**Finding the biaxial strain in the (10-10) plane that gives GeSn2C (R3m) a chosen volume per atom**

Using PBE in Quantum ESPRESSO 7.5, we look for the biaxial strain in the (10-10) plane that brings the volume per atom of GeSn2C (R3m) to 22.51 Å³, with a tolerance of 0.02 Å³. The available settings are limited to -1.5, -1, -0.5 and 0 %.

The first run, at 0 %, gives 22.91 Å³.

Our current value is too high, and stretching a crystal usually gives it more volume. The search therefore moves to −0.5 %, which gives 22.78 Å³.

A straight line through the last two runs reaches the target at about −1.54 %. The nearest setting available is −1.5 %, which gives 22.50 Å³.

That is within the tolerance, so the search ends here.